The aim is to find the pressure at which the lattice parameter a of Pt (fcc) reaches 3.965 Å, within 0.002 Å. Calculations with PBE in Quantum ESPRESSO are used to answer this. Runs can be carried out at 0, 1.5, 3, 4.5 and 6 GPa, and at no other settings.

Starting at 0 GPa, the calculation returns 3.968 Å. It is known that pressure usually shortens the lattice parameters. With the current value too high, the search therefore continues at 3 GPa, where the result is 3.952 Å. Since the results at 0 GPa and 3 GPa bracket the target, 1.5 GPa, which lies between them, is tried next and yields 3.960 Å. The target 3.965 Å falls between the results for 0 GPa and 1.5 GPa, which are adjacent settings. Both miss the tolerance. Closest: 0 GPa, at 3.968 Å. A straight line between the two results crosses the target near 0.6 GPa.